The goal: among 15 crystals that contain gallium, find a band gap of 1.007 eV. Within 0.100 eV is fine. The band gap comes from LAK, run in VASP 6.6.1, candidate by candidate. The geometries here were relaxed with r2SCAN first. These calculations used them as they were. Here's the mean atomic mass of each candidate. That part is known already.

```
candidate	mean atomic mass (u)
Nb2GaC (P6_3/mmc)	66.89
Ga3PN2 (R3)	44.69
Ga5InSb4As2 (P3m1)	91.69
Ga3BiP2 (P3m1)	80.02
La2Sc2Ga2InN7 (Imm2)	51.43
GaInCu2O4 (C2/m)	46.95
GaCuS2 (P-4m2)	49.35
KGaTeO (Pmm2)	63.10
GaInAsN (R3m)	68.37
LaGaO3 (R-3c)	51.33
GaIn2Bi2P (I-4m2)	124.72
GaAlP2 (Cm)	39.66
GaSb (wurtzite)	95.74
Ga2SbAs (R3m)	84.03
Sc2AlGaN4 (P3m1)	30.33
```

In crystals that contain gallium, earlier results link the two the other way round. A higher mean atomic mass mostly means a smaller band gap. We let that steer the choice. We start with GaInAsN. Its band gap comes out at 0.000 eV. That's below the target. We go for a lower mean atomic mass: LaGaO3, with 51.33 u. Result: 4.825 eV. From the last two points, a straight line gives a mean atomic mass of roughly 64.81 u. KGaTeO is closest among the rest, at 63.10 u. We get 0.000 eV. Too low. So next we want a lower mean atomic mass. That's La2Sc2Ga2InN7, at 51.43 u. It gives 1.044 eV. That does it. The value for La2Sc2Ga2InN7 is 1.044 eV, within range of 1.007 eV.